The task is to find the biaxial strain in the (001) plane at which HfTiO4 (C2) has a mean nearest-neighbour distance of 1.944 Å. A deviation of 0.001 Å is allowed. Each run is a calculation with optB88-vdW, done in SIESTA 5.4.2. The runs can be done at -1, 0, +1 and +2 %. No other settings are possible.

First, a run at 0 %. This gives 1.946 Å. This is too high. One run does not show which way to go. So a second run is made at +1 %. It gives 1.943 Å. This meets the target of 1.944 Å within the tolerance. The search took two runs.